The 8 crystals of space group R3m that contain phosphorus considered here are calculated one at a time with PW91 in SIESTA 5.4.2, until one gives a band gap of 0.390 eV within 0.060 eV. The crystal structures had previously been relaxed with PBE. Each candidate's mean atomic mass, known beforehand, is given in the table below.

| candidate | mean atomic mass (u) |
|---|---|
| Al2AsP | 40 |
| In2AsP | 84 |
| Ga5As2P3 | 59 |
| GaInP2 | 62 |
| AlInP2 | 51 |
| Ga4As3P | 67 |
| VWPC | 69 |
| CdSnBiP | 118 |

For crystals of space group R3m that contain phosphorus, earlier calculations indicate that the band gap is mostly smaller where the mean atomic mass is higher. The selection of candidates follows this trend.

The first candidate is VWPC, with a band gap of 0.000 eV. The value lies below the target, so AlInP2, whose mean atomic mass of 51 u is lower, is calculated next, giving 1.390 eV. From the last two results, a linear estimate suggests a mean atomic mass of about 64 u. The remaining candidate nearest to this is GaInP2 (62 u), giving 0.589 eV. A linear estimate from the last two results places the target near a mean atomic mass of 65 u. The closest remaining candidate is Ga4As3P, at 67 u, which yields 0.482 eV. The mean atomic mass of the wanted crystal should lie between 67 u and 69 u, on the evidence of the results so far and the rule behind the search. No untried candidate is to be found there, so the search stopped after four runs. The nearest result was 0.482 eV, for Ga4As3P.